For PtO2 (P6_3mc), we vary the number of layers and calculate the minimum direct gap with PBE+D3(BJ) in VASP until it meets 2.032 eV, within 0.010 eV. The search is limited to the settings 1, 2, 3 and 5 layers.

The search begins at 3 layers, with a result of 1.968 eV. To find the direction after a result below the target, we run at 1 layer and obtain 2.138 eV. Between 1 layer and 3 layers the result crosses the target, so we run at 2 layers and get 2.030 eV. The run at 2 layers gives 2.030 eV, which meets the target of 2.032 eV. The search takes three runs.